To find the strain along [11-20] under uniaxial stress that brings the minimum direct gap of SnSeS (P3m1) to 0.89 eV (within 0.02 eV), a series of PBE+D3(BJ) calculations was run in VASP 6.6.1. Runs are available only at 0, +1.2, +2.4 and +3.6 %.

The first run, at 0 %, gives 1.23 eV.

The first run used the setting at one end of the range, and its value came out too high. Only settings on one side remain, so +2.4 % is next. It gives 0.99 eV.

On a linear estimate the target lies at about +3.4 %. Running at the nearest available setting, +3.6 %, yields 0.88 eV.

This lies within tolerance of the target of 0.89 eV, and the search ends after three runs.

For reference, the runs are tabulated here in the sequence in which they were carried out.

| strain (%) | minimum direct gap (eV) |
|---|---|
| 0 | 1.23 |
| 2.4 | 0.99 |
| 3.6 | 0.88 |